Search for the strain along [100] under uniaxial stress that brings the transverse strain of Cs3Bi2 (C2/c) to -0.315 %, within 0.030 %, using PBEsol calculations in GPAW 26.7.0. Only -1, -0.5, +0.5 and +1 % can be run, and nothing else is available.

The first calculation, at -0.5 %, comes out at 0.163 %. +0.5 % next, because the value is too high and a crystal that is stretched in one direction usually shrinks across it. Result: -0.155 %. Drawing a straight line through the last two points puts the target near +1.00 %. The closest setting on offer is +1 %. Result: -0.307 %. This is close enough to -0.315 %, so the search ends here, after three runs.

The runs, tabulated in the order they were performed:

```
strain (%)  transverse strain (%)
-0.5                        0.163
0.5                        -0.155
1                          -0.307
```